The aim is to find, among 12 crystals of space group P-4m2 that contain antimony, one with an estimated Vickers hardness of 3.2 GPa to within 0.1 GPa. I compute the estimated Vickers hardness for one candidate at a time using PET-OMAD-S in UPET. From earlier calculations, I have the following values of bulk modulus for the candidates.

| candidate | bulk modulus (GPa) |
|---|---|
| Ga4SbP2N | 85 |
| Ga3InSb4 | 46 |
| GaIn3Sb2As2 | 48 |
| Al2SbP | 65 |
| GaAlSb2 | 48 |
| AlIn3Sb4 | 43 |
| GaBSb2 | 69 |
| Al4SbP2N | 89 |
| InAlSb2 | 46 |
| AlGa3Sb4 | 48 |
| Al3InSb2As2 | 54 |
| GaInSb2 | 43 |

Among crystals of space group P-4m2 that contain antimony, a higher bulk modulus has mostly gone with a higher estimated Vickers hardness in earlier results, and I rely on this to choose among the candidates. A first calculation for GaIn3Sb2As2 yields 3.5 GPa. Since the value is too high, the next candidate should have a lower bulk modulus. I take AlIn3Sb4 (43 GPa), which yields 3.2 GPa. This crystal is the one sought, as its value is close enough to 3.2 GPa to meet the tolerance.